The share of Si replaced by Ge that gives Pt2Si (P-62m) a chosen lattice parameter a

At which share of Si replaced by Ge does the lattice parameter a of Pt2Si (P-62m) reach 6.55 Å? A deviation of 0.01 Å is allowed. The runs use PBEsol in Quantum ESPRESSO 7.5. The settings at which a calculation may be performed are restricted to 0, 33.3, 66.7 and 100 %.

The search begins at 66.7 %. There the value is 6.65 Å.
This is too high. One run does not show which way to go. So the second run is at 100 %. It gives 6.74 Å.
A straight line through the last two runs reaches the target at about 30 %. The nearest available setting is 33.3 %. It gives 6.54 Å.
The value is close enough to the target. No further runs are needed.